Calculations with PBEsol in Quantum ESPRESSO 7.5 are used to find the pressure that brings the Drude plasma energy of Ni (fcc) to 7.42 eV within 0.01 eV. Calculations are available only at the following settings: 0, 3, 6 and 12 GPa.

The first run, at 0 GPa, gives 7.36 eV. The first run used the setting at one end of the available range, and its result was too low. Only settings on one side therefore remain, and the next run uses 6 GPa. It gives 7.49 eV. From a straight line through the previous two points, the target should be reached at roughly 2.8 GPa. The next run, at 3 GPa, gives 7.43 eV. This satisfies the tolerance, and the search is concluded.

The runs described above are listed below in the order in which they were made.

| pressure (GPa) | Drude plasma energy (eV) |
|---|---|
| 0 | 7.36 |
| 6 | 7.49 |
| 3 | 7.43 |